Out of 9 crystals of three elements, we look for one with a Sommerfeld coefficient of 2.160 mJ/(K²·mol of atoms), within 0.200 mJ/(K²·mol of atoms), and compute the Sommerfeld coefficient one candidate at a time with PBEsol+DMFT in w2dynamics. The geometry comes from another method: we relax each crystal structure with PBEsol before computing anything else. The DMFT results are for the paramagnetic state at 600 K. Here is the quasiparticle mass enhancement for each candidate, taken from earlier calculations.

```
candidate                  mass enhancement
Fe3GePb2 (P-6m2)                        3.5
Ta3MoN2 (P3m1)                          1.1
FeCo3Si2 (C2/m)                         1.9
CoNi2Pt12 (I4/m)                        1.7
FeRh2Te4 (P-1)                          2.3
MgNi5Te6 (P-31m)                        1.4
BaMoO3 (cubic perovskite)               1.5
MnCrGe (P6_3/mmc)                       2.1
Sr3MnN3 (P6_3/m)                        2.8
```

For crystals of three elements, earlier results tell us something useful: when the quasiparticle mass enhancement is larger, the Sommerfeld coefficient is mostly larger too. So we let the quasiparticle mass enhancement steer the search.

We try Ta3MoN2 first and find 1.317 mJ/(K²·mol of atoms). That is too low, so we pick a crystal with a larger quasiparticle mass enhancement: MgNi5Te6, at 1.4, which gives 2.038 mJ/(K²·mol of atoms). This crystal meets 2.160 mJ/(K²·mol of atoms), and we need to look no further.